For MgCdHF3 (Cmcm), the change in volume per atom depends on the pressure. The aim is a change in volume per atom of -3.9 %, within 0.4 %. We calculate it with PBEsol in SIESTA. Runs are possible at 3, 6, 9 and 12 GPa, and at no other setting.

The first run, at 6 GPa, gives -7.1 %. So far the value is too low. To learn which way to go, we calculate at 9 GPa as well. This gives -9.8 %. On a linear estimate, the target lies at about 2.4 GPa. The nearest setting we can use is 3 GPa. There the value is -4.0 %. That value falls within the tolerance, and the search stops here.